**Te (P3_121): finding the right strain along [1-100] under uniaxial stress for a target transverse strain**

Take Te (P3_121). Which strain along [1-100] under uniaxial stress gives it a transverse strain of 0.581 %, to within 0.050 %? We'll find out by running LDA in the unnamed plane-wave code. The choices are -2, -1, +1 and +2 %. Those are the only settings we can run.

The first run is at +1 %, and it gives −0.268 %. So far the value is too low. We know that a crystal that is stretched in one direction usually shrinks across it. So the next setting is −2 %. It gives 0.575 %. Close enough to 0.581 %. We can stop.